For Mg3Zn5S8 (Pm), the question is which share of Zn replaced by Cd yields a formation energy of −1.06 eV/atom within 0.01 eV/atom. Calculations with PET-OMAD-S+D3(BJ), carried out in UPET, provide the answer. It should be kept in mind that the calculations were restricted to 0, 20, 60, 80 and 100 %.

The first run, at 0 %, gives −1.09 eV/atom. With the extreme setting already giving too low a value, the search can only proceed in one direction. The next run therefore uses 20 %, and the value it gives is −1.06 eV/atom. This meets the target of −1.06 eV/atom within the tolerance, which concludes the search after two runs.